## Finding the share of Si replaced by Ge that gives TiSi (Pnma) a target lattice parameter c

For TiSi (Pnma), I need the share of Si replaced by Ge that brings the lattice parameter c to 4.994 Å, within 0.001 Å. The runs use PBEsol in GPAW 26.7.0. My choice is limited to 0, 6.25, 12.5 and 25 %.

First run, at 6.25 %: 4.977 Å. Too low. One run does not show which way to go, so I try 25 %. It gives 4.994 Å. This is close enough to 4.994 Å. The search ends after two runs.